**Finding the number of layers for a set minimum direct gap in LuYCl6 (C2)**

The search varies the number of layers until the minimum direct gap of LuYCl6 (C2) matches 6.40 eV within 0.02 eV, using HSE06@PBE in GPAW. The geometries rest on a prior relaxation with PBE+D3(BJ), a different method from the one used for the values. Runs are possible at 1, 2, 3 and 4 layers only.

At 4 layers, the first calculation gives 6.36 eV. The first result, from a setting at the end of the range, lies below the target. The remaining settings all lie on one side, and the search picks 2 layers from them. This run returns 6.50 eV. The target lies between the results at 2 layers and 4 layers, so the next run uses 3 layers, which lies between them. It gives 6.40 eV. This meets the target of 6.40 eV within the tolerance, so no further run follows.